The question was which of 14 boron-doped crystals would reach a change in volume per atom of -3.7 %, to within 0.2 %. To answer it, the change in volume per atom was calculated for one candidate after another with SevenNet-l3i5, using SevenNet.

Before the search, the distance to the site's neighbours of each candidate was collected from earlier calculations:

| candidate | crystal structure | defect | mean distance to neighbours (Å) |
|---|---|---|---|
| TiSiO4 | C2 | B-doped, cell of 36 atoms | 1.455 |
| Zr2CN | Pmmm | B-doped, +3% biaxial strain in the (100) plane, cell of 32 atoms | 2.376 |
| GeSn2C | Cm | B-doped, cell of 36 atoms | 1.580 |
| ScZr3N4 | Pm-3m | B-doped, cell of 32 atoms | 2.334 |
| Zr3CN2 | I4/mmm | B-doped, cell of 30 atoms | 2.357 |
| Si5Ge2 | R3m | B-doped, cell of 42 atoms | 2.065 |
| Zr2InC | P6_3/mmc | B-doped, cell of 32 atoms | 2.370 |
| Si3Ge3N8 | Imm2 | B-doped, cell of 28 atoms | 1.750 |
| ZrSi2Ge2SnN8 | Pm | B-doped, cell of 42 atoms | 1.632 |
| TaNbC | P3m1 | B-doped, cell of 27 atoms | 2.243 |
| Si5SnC6 | P3m1 | B-doped, cell of 48 atoms | 1.833 |
| Ge3Sn | R3m | B-doped, cell of 28 atoms | 2.244 |
| HfTiCN | R3m | B-doped, cell of 28 atoms | 2.267 |
| HfTa3C4 | Pm-3m | B-doped, cell of 32 atoms | 2.296 |

Earlier results showed a trend for boron-doped crystals: those with a larger distance to the site's neighbours mostly had a larger change in volume per atom. This guided which candidate was tried.

The search began with B-doped Zr3CN2. Its change in volume per atom came out as 1.1 %. Since the result was above the target, I moved to a smaller distance to the site's neighbours and took B-doped GeSn2C (1.580 Å). This gave -3.8 %. Since this was close enough to -3.7 %, this crystal was the one looked for and the search ended after two runs.